Calculations with r2SCAN in VASP serve to locate the biaxial strain in the (111) plane at which Mg3CdO4 (Pm-3m) reaches a mean nearest-neighbour distance of 2.1834 Å, within 0.0010 Å. Runs are possible at -1.5, -1, -0.5 and 0 % only, so the answer has to be one of these settings.

The search begins at -1.5 %, with a result of 2.1811 Å.

It is known that stretching a crystal usually moves its atoms apart. With the current value too low, this points to -1 %, and the result there is 2.1862 Å.

Since the target of 2.1834 Å falls between the results for -1.5 % and -1 %, and no setting lies between these two, no run can meet the tolerance. Setting -1.5 % gives the closest value, 2.1811 Å. Interpolating linearly, the target would be reached at about -1.27 %.